The goal is a minimum direct gap of 1.42 eV, within 0.10 eV, among 14 crystals of four elements. Each candidate is calculated in turn, using LDA in VASP 6.6.1.

For each candidate, the formation energy from earlier calculations is as follows.

```
candidate    structure  formation energy (eV/atom)
In2Au2Se3S          C2                      -0.292
Ba2ZrHfO6        Fm-3m                      -3.746
TaPb2BiO6         I4/m                      -2.019
SrTi2SnO6        Fm-3m                      -3.096
SiGePb2O8         C2/m                      -1.760
ZrTi2Pb3O9        Cmmm                      -2.705
BaSrHf2O6       P4/mmm                      -3.783
Ca2ZrHfO6       P4/mmm                      -3.573
MgZn3Hg2Se6       P31m                      -0.569
BaGeCO            P3m1                      -0.732
Mg6ZnCdO8         Cmmm                      -2.669
SrZrAl2O6          R32                      -3.471
Mg3Cd4HgSe8         Pm                      -0.752
Al2Cu2Se3S          C2                      -0.697
```

Guiding the search is a trend seen earlier in crystals of four elements, whose members with a higher formation energy mostly show a smaller minimum direct gap.

The first candidate is Mg3Cd4HgSe8, with a minimum direct gap of 0.72 eV.

The value lies below the target. Next is SiGePb2O8, whose formation energy of -1.760 eV/atom is lower, and it gives 0.26 eV.

The rule of thumb fails for SiGePb2O8, whose result moved away from the target. Formation energy is not everything, so we keep going. With the result too low, we turn to SrTi2SnO6, which has a lower formation energy (-3.096 eV/atom). Result: 1.45 eV.

Here the search ends, since this is the crystal that was looked for.